The aim of this search is the strain along [100] under uniaxial stress that brings the density of AlGa2N3 (Immm) to 6.47 g/cm³ within 0.01 g/cm³. All runs use PET-MAD-S 1.6 in UPET. My runs are restricted to -3, -2, -1 and 0 %.

My first calculation was at 0 %. The result is 6.44 g/cm³. The value so far was too low. Since stretching a crystal usually lowers its density, I moved to -1 %, on the side this points to, and obtained 6.47 g/cm³. This result lies within the tolerance, and I ended the search at this point.